Objective: a density of 8.47 g/cm³ ± 0.01 g/cm³ for TaNb3As2P2 (Cm), reached by adjusting the biaxial strain in the (001) plane. Method: PET-OMat-S+D3(BJ), run in UPET. Only 0, +0.75, +1.5 and +2.25 % are available as settings for the runs.

At 0 %, the first calculation yields 8.50 g/cm³.

The result so far is too high, and stretching a crystal usually lowers its density. On that basis the search continues with +1.5 %, which returns 8.36 g/cm³.

The target is between the runs at 0 % and +1.5 %, so +0.75 % follows and returns 8.43 g/cm³.

No available setting meets the target. Settings 0 % and +0.75 % are adjacent and bracket 8.47 g/cm³, yet both miss it by more than the tolerance. Closest result: 0 %, with 8.50 g/cm³. A straight line between the two results crosses the target near +0.32 %.

The runs described above are listed below in the order in which they were carried out.

| strain (%) | density (g/cm³) |
|---|---|
| 0 | 8.50 |
| 1.5 | 8.36 |
| 0.75 | 8.43 |